The aim here is to find the biaxial strain in the (111) plane that gives LiH (rock salt) a mean nearest-neighbour distance of 1.956 Å, within 0.002 Å. All runs use PBEsol, in GPAW 26.7.0. Values can be obtained at -3.6, -2.4, -1.2 and 0 %, but not in between.

A first run is made at -1.2 %. The result is 1.985 Å. So far the value is too high. It is known that stretching a crystal usually moves its atoms apart. The search therefore moves to -2.4 %, which gives 1.971 Å.

A straight line through the last two points crosses the target at about -3.7 %. The run at -3.6 %, the nearest setting, gives 1.956 Å. The result is close enough to the target. The search took three runs.